For Fe2Ni3Pd3 (Pm), we look for the biaxial strain in the (001) plane that gives an in-plane stress of 3.56 GPa within 0.30 GPa. Each run is a calculation with EAM in LAMMPS 22 Jul 2025. The setup permits calculations at -1.5, -0.75, +0.75 and +1.5 %, and no other values can be chosen.

At −0.75 %, the calculation yields −1.14 GPa.

The value obtained so far is too low. Since more stretching needs more tensile stress, the next run uses +0.75 %, which gives 1.88 GPa.

A linear estimate from the last two runs places the target near +1.58 %. We therefore run at +1.5 %, the closest setting available, and obtain 3.60 GPa.

This agrees with the target of 3.56 GPa within the tolerance, which concludes the search after three runs.